Matching a target elastic constant C44 within crystals of the CsCl type

Problem: which of 10 crystals of the CsCl type has an elastic constant C44 of 12.48 GPa, within 0.80 GPa? The elastic constant C44 is calculated with CHGNet 0.3.0 in the chgnet package, one candidate at a time.

For each candidate, earlier calculations provide the volume per atom:

| candidate | volume per atom (Å³) |
|---|---|
| ZrV | 18.421 |
| VMn | 11.923 |
| ZnAu | 16.296 |
| HfPt | 18.472 |
| ScAg | 20.420 |
| ScRu | 16.553 |
| FeCo | 11.388 |
| MgSc | 22.920 |
| YAu | 23.568 |
| LiPb | 22.553 |

Earlier results for crystals of the CsCl type show that those with a larger volume per atom mostly have a lower elastic constant C44. This guides the choice of the next candidate. First comes ScRu. Its elastic constant C44 is 18.54 GPa. Too high. Next is ZrV, chosen for its larger volume per atom of 18.421 Å³, and it gives 23.96 GPa. The result for ZrV moved away from the target, against the rule of thumb, so volume per atom is not all that counts. The search continues. To bring the value down, ScAg is taken next, since its volume per atom is larger (20.420 Å³). The result is 12.12 GPa. The search therefore ends here, after three runs, with the crystal that reaches 12.48 GPa.